Biaxial strain in the (100) plane needed for a target minimum direct gap in Bi2TeO6 (Cmce)

The biaxial strain in the (100) plane giving Bi2TeO6 (Cmce) a minimum direct gap of 2.075 eV (within 0.009 eV) is sought. Each run uses r2SCAN in VASP. Runs are available only at -3, -2, -1 and 0 %.

Run 1, at −1 %: 2.058 eV. Low by more than the tolerance. Second point at 0 %: 2.019 eV. Further from the target after the last step. Other side, at −2 %, gives 2.101 eV. Result: no setting qualifies. Closest is −1 % with 2.058 eV. The target of 2.075 eV lies between the values for −2 % and −1 %, two neighbouring settings, and interpolating linearly between them places it at about −1.4 %.